This search looks for the biaxial strain in its plane that brings the film height of BiSbTeSe2 (single layer) to 7.018 Å, with a tolerance of 0.008 Å, using LDA calculations run in CP2K. The available settings for this search are 0, +0.75, +1.5 and +2.25 %, so the answer has to be taken from these alone.

At 0 %, the starting point, the result is 7.178 Å.

The starting setting was at one end of the range, and the value it produced is too high. This leaves only settings on one side to try. We therefore continue with +1.5 %, which yields 7.070 Å.

A straight line through the last two runs reaches the target at about +2.22 %. The nearest available setting is +2.25 %, which gives 7.016 Å.

This lies within the tolerance, which completes the search.